## Search over strain along [110] under uniaxial stress for a target mean nearest-neighbour distance in W7Mo (P-4m2)

At which strain along [110] under uniaxial stress does the mean nearest-neighbour distance of W7Mo (P-4m2) come to 2.6256 Å, within 0.0010 Å? We answer this with calculations using EAM in LAMMPS. Runs are possible only at -3, -1.5, 0, +1.5 and +3 %, and the search therefore stays within this set.

At 0 %, the first calculation yields 2.6222 Å. The current value is too low. Since stretching a crystal usually moves its atoms apart, the search moves to +3 %, which gives 2.6280 Å. A straight line through the two latest runs points to about +1.8 %. The closest available setting, +1.5 %, returns 2.6256 Å. This is close enough to the target of 2.6256 Å, and the protocol ends after three runs.